**Searching among crystals that contain silicon for a target refractive index**

Using PBE in Quantum ESPRESSO, we compute the refractive index of 11 crystals that contain silicon one by one until a candidate reaches 2.052 within 0.100. Before computing these values, we optimize the structures with PBEsol.

Earlier calculations give the following values of minimum direct gap for the candidates.

| candidate | structure | minimum direct gap (eV) |
|---|---|---|
| Si3N4 | P6_3/m | 4.52 |
| Ag2SiF6 | Fm-3m | 2.76 |
| SiC | wurtzite | 3.98 |
| TiPtSi | half-Heusler | 1.76 |
| TiSiO4 | F-43m | 4.37 |
| Mg4SiGeO8 | F-43m | 4.03 |
| Mg4SiPbO8 | F-43m | 1.84 |
| HfPtSi | half-Heusler | 2.19 |
| Si3N4 | Fd-3m | 3.44 |
| K2SiF6 | Fm-3m | 7.60 |
| ZrPtSi | half-Heusler | 1.90 |

The choice of candidates follows a trend seen in earlier results for crystals that contain silicon. In these, a larger minimum direct gap usually comes with a lower refractive index. We start with TiPtSi and obtain a refractive index of 4.231. The result lies above the target, which points to Si3N4 (P6_3/m) with its larger minimum direct gap of 4.52 eV. It yields 2.062. With this result inside the tolerance, the search identifies this crystal and concludes after two runs.